For SnO (P4/nmm), the share of Sn replaced by Sb is to be found at which the lattice parameter a comes to 3.7946 Å, with a tolerance of 0.0020 Å. The runs are done with PBE+D3(BJ) in VASP 6.6.1. No settings other than 0, 6.25, 12.5 and 25 % are accessible for the runs.

A starting run at 0 % yields 3.8376 Å. Too high a value was returned by the first run, made at an extreme setting. This left settings on a single side, of which 12.5 % was taken next. It gave 3.8140 Å. The last two runs are joined by a straight line, which meets the target at about 22.8 %. The nearest setting, 25 %, gives 3.7955 Å. This result is accepted, as it falls within the tolerance of the target. The search required three runs.